The biaxial strain in the (10-10) plane that brings the volume per atom of Cs2Zn2Br3Cl3 (P-6m2) to 32.301 Å³ ± 0.100 Å³ is sought, using PBE in VASP. Runs are possible only at -1.2, 0, +1.2 and +2.4 %.

The first run, at +1.2 %, gives 32.516 Å³.

The current value is too high, and stretching a crystal usually gives it more volume. The search therefore moves to -1.2 %. The result there is 31.431 Å³.

Next is 0 %, between -1.2 % and +1.2 %, which bracket the target. It gives 31.965 Å³.

Look at 0 % and +1.2 %. No other setting lies between them. The target of 32.301 Å³ falls between their results. But both results miss the tolerance. So the search ends with +1.2 % as the closest, at 32.516 Å³. Drawing a straight line between the two results gives about +0.7 %.